# Ga5As2P3 (R3m): finding the strain along [1-100] under uniaxial stress that gives the wanted volume per atom

We want the volume per atom of Ga5As2P3 (R3m) to be 21.479 Å³, give or take 0.030 Å³. The setting we change is the strain along [1-100] under uniaxial stress. Each run is a PET-OMat-S calculation in UPET 0.3.1. The calculations can be done at -4.5, -3, -1.5 and 0 %. No other settings are available.

The first try is at 0 %, and it gives 21.999 Å³.

The last value was too high. Since stretching a crystal usually gives it more volume, the right move is toward -1.5 %. The result there is 21.821 Å³.

The linear estimate from the last two runs is about -4.4 %. The nearest setting is -4.5 %. There we get 21.463 Å³.

That is within the tolerance, so the search stops here.

All the runs above are gathered in the next table. The order is the order in which they were run.

| strain (%) | volume per atom (Å³) |
|---|---|
| 0 | 21.999 |
| -1.5 | 21.821 |
| -4.5 | 21.463 |